Target: a volume per atom of 11.36 Å³ ± 0.01 Å³ for Co3Cu2 (C2/m). Setting varied: biaxial strain in the (100) plane. Method: MACE-MPA-0, run in MACE. The accessible settings are limited to -0.8, 0, +0.8 and +1.6 %.

The first run, at +0.8 %, gives 11.44 Å³. So far the value is too high, and stretching a crystal usually gives it more volume. Hence the next run uses 0 %. Result: 11.35 Å³. This matches the target of 11.36 Å³ within the tolerance, so the search ends after two runs. Exactly 11.36 Å³ would lie at about +0.089 %, by interpolation between runs.